Finding the strain along [100] under uniaxial stress that gives SiO2 (C222_1) the wanted minimum direct gap

The minimum direct gap of SiO2 (C222_1) depends on the strain along [100] under uniaxial stress. Target: 7.32 eV, tolerance 0.01 eV. Each run is an HSE06@PBE calculation in GPAW. Before these calculations, the structures were relaxed with PBE. The run grid is fixed at -2.4, -1.2, 0, +1.2 and +2.4 %. Points between these settings cannot be run.

At 0 %, the first calculation gives 7.36 eV.

Above target. We try +1.2 % to learn which way to move. It gives 7.32 eV.

This is within the tolerance. The search ends after two runs.